Finding a given lattice parameter a among crystals of space group P6_3/mcm that contain silicon

Search among 10 crystals of space group P6_3/mcm that contain silicon for a lattice parameter a of 7.8786 Å (tolerance 0.0400 Å). Each candidate run separately, PBE in VASP 6.6.1.

Mean atomic mass of each candidate, already known:

\begin{tabular}{lr}
\hline
candidate & mean atomic mass (u) \\
\hline
Nb5Si3 & 68.6 \\
V5Si3 & 42.4 \\
Cr5Si3B & 39.4 \\
Mn5Si3 & 44.9 \\
Zr5Si3 & 67.5 \\
Ti3Fe2Si3 & 42.4 \\
Zr3Mo2Si3 & 68.7 \\
Ti3V2Si3 & 41.2 \\
Hf5Si3 & 122.1 \\
Ta5Si3 & 123.6 \\
\hline
\end{tabular}

The choice of candidates relies on earlier results for crystals of space group P6_3/mcm that contain silicon, in which a higher mean atomic mass has mostly come with a larger lattice parameter a.

The first candidate, Ti3V2Si3, gives 7.3372 Å.

To bring the result up, Zr3Mo2Si3 is calculated next, with a higher mean atomic mass of 68.7 u. It gives 7.7427 Å.

Below target, so higher mean atomic mass next: Hf5Si3, mean atomic mass 122.1 u, gives 7.8861 Å.

That meets the target of 7.8786 Å, so this crystal is the one looked for. Stopped after three runs.